**Screening of tin-doped crystals by maximum gap near the Fermi level**

Target: maximum gap near the Fermi level of 0.60 eV, within 0.10 eV, among 10 tin-doped crystals. Method r2SCAN, program VASP, one candidate per run.

The distance to the site's neighbours of each candidate, taken from earlier calculations, is listed below.

```
candidate,crystal structure,defect,mean distance to neighbours (Å)
MgZn2O3,R3,"Sn-doped, cell of 24 atoms",2.29
ScAl2GaO6,R3,"Sn-doped, cell of 40 atoms",2.19
Al2Ga3As5,R3m,"Sn-doped, cell of 30 atoms",2.58
Ga2Te5,I4/m,"Sn-doped, cell of 28 atoms",2.91
GaBO3,R-3c,"Sn-doped, cell of 40 atoms",2.20
SiC,wurtzite,"Sn-doped, cell of 48 atoms",2.10
Bi2TeO2,I4/mmm,"Sn-doped, cell of 25 atoms",2.30
Al2InP3,P3m1,"Sn-doped, cell of 24 atoms",2.57
NaH,rock salt,"Sn-doped, cell of 32 atoms",2.55
AlBO3,R-3c,"Sn-doped, cell of 40 atoms",2.19
```

Previous results show that, for tin-doped crystals, the distances to the site's neighbours and maximum gaps near the Fermi level mostly move in opposite directions: a larger distance to the site's neighbours goes with a smaller maximum gap near the Fermi level. The choice was made accordingly.

The first candidate is Sn-doped SiC. Its maximum gap near the Fermi level comes out as 2.67 eV. Too high. Next is Sn-doped NaH, whose distance to the site's neighbours is larger (2.55 Å). Result: 1.98 eV. This is too high, so a crystal with a larger distance to the site's neighbours is taken next: Sn-doped Ga2Te5, with 2.91 Å. It gives 0.63 eV. This matches the target within the tolerance, and the search ends with this crystal.